Which of the 10 crystals that contain antimony has a band gap of 1.895 eV, to within 0.090 eV? Calculations with HSE06@PBE in GPAW answer this, taking one candidate at a time. Structures: relaxed with r2SCAN+D3(BJ) prior to these calculations.

For every candidate the mean atomic mass is available in advance:

```
candidate           mean atomic mass (u)
Bi5SbTe7Se2 (P3m1)                   148
Bi2Sb2Te5Se (C2/m)                   138
Bi3SbS6 (Cm)                          94
Sb8TeSe5S6 (Pm)                       84
Sb4Te5Se (Cm)                        120
SbPO4 (P2_1/m)                        36
Sb2S2O (C2/m)                         65
BiSbSe3 (Cm)                         114
BiSbI6 (P312)                        137
Sb4Te4SeS (Cm)                       111
```

The choice is guided by earlier results for crystals that contain antimony, in which a higher mean atomic mass was mostly accompanied by a smaller band gap. Calculation begins with BiSbSe3, which gives 0.538 eV. Since the value lies below the target, Sb8TeSe5S6 is chosen for its lower mean atomic mass of 84 u. It yields 1.192 eV. A linear estimate gives about 52 u for the mean atomic mass required. Among the candidates not yet calculated, Sb2S2O is closest at 65 u. Its result is 1.905 eV. The tolerance is met, and this crystal is the one looked for. The search took three runs.